The question was which of 10 crystals that contain oxygen had a band gap of 3.8 eV, within 0.1 eV. The band gap was calculated for one candidate at a time with revTPSS in VASP 6.6.1. Before these calculations, all structures had been relaxed with PBEsol. Each candidate's mean atomic mass had been known before the search and is given here.

```
candidate         structure  mean atomic mass (u)
HfMoO5               Pmn2_1                 50.63
ZrTiO4                   Cm                 33.85
RuPbO3     cubic perovskite                 71.25
SiGeSn2O8               I-4                 38.84
VSnO4                  Cmmm                 38.94
SiGeN2O                P2_1                 28.95
Y2O3                  P-3m1                 45.16
SrHfAl2O6            P4/mmm                 41.61
ScAl2InO6                R3                 30.97
SrZrAl2O6               R32                 32.88
```

Among crystals that contain oxygen, a higher mean atomic mass had mostly gone with a smaller band gap in earlier results. The choice was guided by this.

The calculation for SrHfAl2O6, the starting candidate, gave 2.2 eV. Since the value fell short of the target, the next candidate was SiGeN2O, with a lower mean atomic mass of 28.95 u. Its result was 3.9 eV. The crystal therefore met the requirement, and the search stopped here.